### Searching crystals of space group Cm that contain arsenic for a target band gap

Here 14 crystals of space group Cm that contain arsenic are checked one at a time for a band gap of 0.173 eV, to within 0.040 eV, using HSEsol in VASP 6.6.1. Relaxation of the structures was done separately, with PBE.

The mean atomic mass of each candidate is known in advance and listed here.

```
candidate,mean atomic mass (u)
Al3GaB2As6,51.8
Ga4SbAsP2,67.2
GaIn2As3,87.4
AlGa2InAs4,72.6
Al3In3Sb4AsP,84.9
AlGa2InSbAs3,78.5
GaIn5As6,91.1
AlIn4AuAs5P,90.7
AlIn3As4,83.9
AlGaIn4As6,83.8
Ga3SbAsP,72.8
AlIn3As2P2,72.9
In3AsP2,80.2
Al8Sb3As5,59.7
```

For crystals of space group Cm that contain arsenic, the mean atomic mass and the band gap have mostly moved in opposite directions in earlier results. So we pick candidates with that in mind. We start with AlIn3As2P2 and get 1.030 eV. The last result sits above the target. Next comes GaIn5As6, with its higher mean atomic mass of 91.1 u, and it gives 0.166 eV. That matches 0.173 eV within the tolerance, so this is our crystal.